This part of the data set records a search for the biaxial strain in the (001) plane that brings the in-plane stress of CaGaN (P4/nmm) to 1.4 GPa, to within 0.3 GPa, using calculations with LDA in CP2K. The settings available for runs are -1.6, -0.8, +0.8 and +1.6 %, and each run uses exactly one of them.

The search begins at −1.6 %, where the result is −3.4 GPa.

The value so far was too low, and since more stretching needs more tensile stress, the search moved to −0.8 %, which gave −1.6 GPa.

A straight line through the last two runs reaches the target at about +0.53 %. The nearest available setting is +0.8 %, and the run there gives 1.5 GPa.

The target is reached at +0.8 %, with 1.5 GPa. This took three runs in all.